To find which of 10 rubidium-doped crystals that contain oxygen reaches a change in volume per atom of 0.582 % (within 0.060 %), candidates were run one by one with PET-OMat-S in UPET. Earlier calculations give the distance to the site's neighbours for every candidate, as listed below.

```json
[
  {"candidate": "Sr3V2O8", "crystal structure": "R-3m", "defect": "Rb-doped, cell of 52 atoms", "mean distance to neighbours (Å)": 2.80},
  {"candidate": "Ba2ZnTeO6", "crystal structure": "Fm-3m", "defect": "Rb-doped, cell of 30 atoms", "mean distance to neighbours (Å)": 2.97},
  {"candidate": "CsO2", "crystal structure": "I4/mmm", "defect": "Rb-doped, cell of 24 atoms", "mean distance to neighbours (Å)": 3.10},
  {"candidate": "BaY2O4", "crystal structure": "spinel", "defect": "Rb-doped, cell of 56 atoms", "mean distance to neighbours (Å)": 2.62},
  {"candidate": "Ba2LaCu3O6", "crystal structure": "P4/mmm", "defect": "Rb-doped, cell of 24 atoms", "mean distance to neighbours (Å)": 2.95},
  {"candidate": "BaTiO3", "crystal structure": "P4mm", "defect": "Rb-doped, cell of 40 atoms", "mean distance to neighbours (Å)": 2.96},
  {"candidate": "K2MoO4", "crystal structure": "C2/m", "defect": "Rb-doped, cell of 28 atoms", "mean distance to neighbours (Å)": 2.95},
  {"candidate": "BaZrO3", "crystal structure": "cubic perovskite", "defect": "Rb-doped, cell of 40 atoms", "mean distance to neighbours (Å)": 3.06},
  {"candidate": "SrTiO3", "crystal structure": "cubic perovskite", "defect": "Rb-doped, cell of 40 atoms", "mean distance to neighbours (Å)": 2.87},
  {"candidate": "Ba2NaOsO6", "crystal structure": "Fm-3m", "defect": "Rb-doped, cell of 40 atoms", "mean distance to neighbours (Å)": 3.05}
]
```

Within rubidium-doped crystals that contain oxygen, the distance to the site's neighbours and the change in volume per atom have tended to move in opposite directions: those with a larger distance to the site's neighbours mostly have a smaller change in volume per atom. This informs the choice. First up is Rb-doped Ba2ZnTeO6, at 0.184 %. That is too low, so a crystal with a smaller distance to the site's neighbours is next: Rb-doped Ba2LaCu3O6, with a distance to the site's neighbours of 2.95 Å. It gives 0.500 %. With the result too low, the search moves to Rb-doped SrTiO3, whose distance to the site's neighbours is 2.87 Å, a smaller value. It yields 0.541 %. This is the crystal the search was looking for, so it ends here.